### Matching a wanted band gap across crystals that contain rubidium

The task: find one of 13 crystals that contain rubidium whose band gap is 2.08 eV, within 0.10 eV. We calculate candidates one by one with PBE+D3(BJ) in VASP. The mean atomic mass of every candidate is already known. The table lists it.

```
candidate	structure	mean atomic mass (u)
Rb2S	antifluorite	67.67
Rb2CdI4	I4/mmm	112.99
Rb2CdICl3	Immm	73.80
RbAlPBr	Cc	55.83
RbAu	CsCl type	141.22
RbCl	rock salt	60.46
RbKSeBr3Cl3	R3m	61.07
Rb5PF2	P4/mmm	62.04
RbSnBr3	cubic perovskite	88.78
Rb3HI2	P4/mmm	85.20
RbNaI2O8	R3m	40.85
RbCdF3	cubic perovskite	50.97
CsRbInAuCl6	F-43m	74.29
```

We draw on earlier results for crystals that contain rubidium. In these, a higher mean atomic mass mostly means a smaller band gap. That steers the choice.

1. Candidate one is RbSnBr3. The calculation gives 0.33 eV.
2. This is too low. So we pick a crystal with a lower mean atomic mass: RbAlPBr, with 55.83 u. It gives 2.08 eV.

This is the crystal we are looking for, so the search ends.